# Screening crystals that contain indium by estimated Vickers hardness

Which of 14 crystals that contain indium has an estimated Vickers hardness of 4.5 GPa, within 0.1 GPa? We calculate the estimated Vickers hardness with PET-OMAD-S in UPET, one candidate at a time.

For each candidate we already have the bulk modulus from previous calculations:

<table>
<tr><th>candidate</th><th>bulk modulus (GPa)</th></tr>
<tr><td>Ga3InP4 (I-42m)</td><td>74.82</td></tr>
<tr><td>Al2InAs3 (I-4m2)</td><td>62.58</td></tr>
<tr><td>AlIn6BP6N2 (Imm2)</td><td>84.72</td></tr>
<tr><td>Al3In2As5 (R3m)</td><td>60.81</td></tr>
<tr><td>AlGa2InSb3As (Cm)</td><td>48.10</td></tr>
<tr><td>AlIn3P4 (P3m1)</td><td>69.03</td></tr>
<tr><td>AlIn3As4 (P-43m)</td><td>56.99</td></tr>
<tr><td>In4SbAs3 (P3m1)</td><td>49.35</td></tr>
<tr><td>Ga5InAs4P2 (Pm)</td><td>65.89</td></tr>
<tr><td>Al2In2SbAs3 (R3m)</td><td>53.92</td></tr>
<tr><td>Al2InSb3 (I-4m2)</td><td>46.91</td></tr>
<tr><td>In2B2SbAs2P (C2)</td><td>83.64</td></tr>
<tr><td>GaIn3As3P (R3m)</td><td>58.38</td></tr>
<tr><td>AlIn3Sb3As (Amm2)</td><td>44.27</td></tr>
</table>

Among crystals that contain indium, earlier results suggest that the estimated Vickers hardness is mostly higher when the bulk modulus is higher. The search makes use of this trend.

A first calculation for AlIn3P4 gives 4.8 GPa. Too high. The next choice is Ga5InAs4P2, with a lower bulk modulus of 65.89 GPa, and it yields 5.4 GPa. The result for Ga5InAs4P2 went the wrong way, despite the rule of thumb. The bulk modulus alone does not settle the question, so we keep searching. Since the result is above the target, we look for a lower bulk modulus. AlIn3As4, at 56.99 GPa, gives 4.0 GPa. The linear estimate from the last two results is a bulk modulus of about 60.17 GPa. The closest remaining candidate is Al3In2As5, with 60.81 GPa, and it yields 4.5 GPa. Since this is close enough to 4.5 GPa, we have found the crystal and stop here after four runs.